## Which share of Ni replaced by Cu brings Ni (fcc) to the wanted density

The question was at which share of Ni replaced by Cu the density of Ni (fcc) reaches 9.023 g/cm³, within 0.005 g/cm³. I answered it with CHGNet 0.3.0 calculations in the chgnet package. Keep in mind that the calculations can only be done at 0, 25, 50, 75 and 100 %.

At 0 %, the first result was 9.066 g/cm³. After the first result came back too high at an end of the range, the search could only go one way. 50 % was next in line and returned 9.034 g/cm³. Going by a straight line through the last two points, about 67 % should hit the target. The nearest setting, 75 %, gave 9.022 g/cm³. With that, the target of 9.023 g/cm³ is met within the tolerance, and the search is done.